# Searching among crystals of four elements for a crystal with a chosen band gap

The search covers 10 crystals of four elements and looks for a band gap of 2.15 eV, allowing 0.10 eV. Candidates are calculated singly with optB88-vdW, using SIESTA. The following table lists the known mean atomic mass of each candidate.

| candidate | structure | mean atomic mass (u) |
|---|---|---|
| YFe2ReSi2 | Cmmm | 74 |
| SrZr2PbO6 | P4/mmm | 57 |
| Zr2HfTaS8 | P2/m | 67 |
| Bi2TeSeS | Pm | 131 |
| HfTiCN | P4/mmm | 63 |
| NbAlPb2O6 | Fm-3m | 63 |
| CdSiTe2Se | R3m | 95 |
| ScNbPS2 | R3m | 47 |
| ScAl3In2N6 | P31m | 37 |
| LaScAl2O6 | R32 | 33 |

In earlier results for crystals of four elements, crystals whose mean atomic mass is higher mostly have a band gap that is smaller, which serves as a guide for the selection. Beginning with CdSiTe2Se, the workflow obtains a band gap of 0.00 eV. Since the result lies below the target, a crystal with a lower mean atomic mass is taken next: ScNbPS2, at 47 u, which gives 0.00 eV. This is too low, so the next candidate should have a lower mean atomic mass. The choice is LaScAl2O6, whose mean atomic mass is 33 u, and it gives 3.69 eV. A linear estimate based on the last two results points to a mean atomic mass of about 39 u, so ScAl3In2N6, whose mean atomic mass of 37 u is nearest among those left, is calculated next. It gives 2.18 eV. This crystal is therefore the one the search was looking for, and the search ends after four runs.